Target: an electron affinity of 3.9 eV, within 0.2 eV, among 14 films with (001) faces. Each candidate is calculated in turn using HSE06@PBE in GPAW 26.7.0. Before the calculations, the structures were relaxed using PBEsol. The table sets out the band gap of every candidate, as known from earlier calculations.

| candidate | crystal structure | film | band gap (eV) |
|---|---|---|---|
| Zn2Te3O8(001) | C2/c | 17.3 Å | 4.823 |
| YN(001) | rock salt | 9.7 Å | 1.358 |
| ZrSO(001) | P2_13 | 8.5 Å | 3.257 |
| Al2Si2O7(001) | C2/c | 4.4 Å | 5.571 |
| CsSbO2(001) | C2/c | 4.7 Å | 3.600 |
| Na3Li2Cl5(001) | – | 14 Å, Li at the surface | 6.261 |
| SnO2(001) | Pa-3 | 10.2 Å | 2.029 |
| GeSnO4(001) | P2_1/c | 4.9 Å | 2.509 |
| Na3PSeS3(001) | – | 14 Å, Se at the surface | 3.234 |
| Pb2P2S7(001) | C2 | 14.6 Å | 2.556 |
| LiAlO2(001) | P4_12_12 | 7.8 Å | 5.455 |
| Hf3Si2O10(001) | – | 8 Å, Si at the surface | 5.306 |
| KF(001) | rock salt | 5.3 Å | 7.060 |
| AgAsO2(001) | C2 | 12.6 Å | 3.489 |

For films with (001) faces, earlier data link a larger band gap to a smaller electron affinity in most cases, and this steers the selection.

First comes Hf3Si2O10(001). Its electron affinity is 3.3 eV. The last result is too low, so a crystal with a smaller band gap comes next: Zn2Te3O8(001), at 4.823 eV. It gives 2.2 eV. Zn2Te3O8(001) runs against the expected trend and moves away from the target. Other factors besides the band gap play a part. The search continues. As the value is below the target, Na3PSeS3(001) is chosen next for its smaller band gap of 3.234 eV. It yields 3.2 eV. Drawing a straight line through the last two points gives a band gap of roughly 2.122 eV. Nearest among the rest is SnO2(001) (2.029 eV), yielding 6.6 eV. As the value is above the target, Pb2P2S7(001) is chosen next for its larger band gap of 2.556 eV. It yields 3.8 eV. Close enough to 3.9 eV, so this crystal is the one looked for.